# Finding the pressure at which GeSb2S4 (I-4m2) reached the mean nearest-neighbour distance we wanted

What we set out to find was the pressure that brought the mean nearest-neighbour distance of GeSb2S4 (I-4m2) to 2.7111 Å within 0.0010 Å, using PBE calculations in VASP. Only the settings 0, 0.5, 1, 1.5 and 2 GPa are admissible for the calculations.

We started at 2 GPa and got 2.6919 Å. At this point the value was too low. We knew that pressure usually brings the atoms closer together, so we moved to 1.5 GPa, which gave 2.6980 Å.

We drew a straight line through the last two points, which hit the target near 0.43 GPa. We ran at 0.5 GPa, the closest setting we had, and got 2.7110 Å. So we had hit the target within the tolerance and stopped.